The task is to find the biaxial strain in the (001) plane at which the in-plane stress of In2SeS (Pm) reaches 0.890 GPa, within 0.200 GPa. We answer it with PBE+D3(BJ) calculations in VASP 6.6.1. Here the available settings are -2.4, -1.2, +1.2 and +2.4 %, and results exist for no others.

Starting at -2.4 %, the result is -2.146 GPa.

We know that more stretching needs more tensile stress. With the value so far too low, this tells us to continue with +1.2 %, and that run yields 0.933 GPa.

The result agrees with 0.890 GPa to within the tolerance, and no further runs are needed.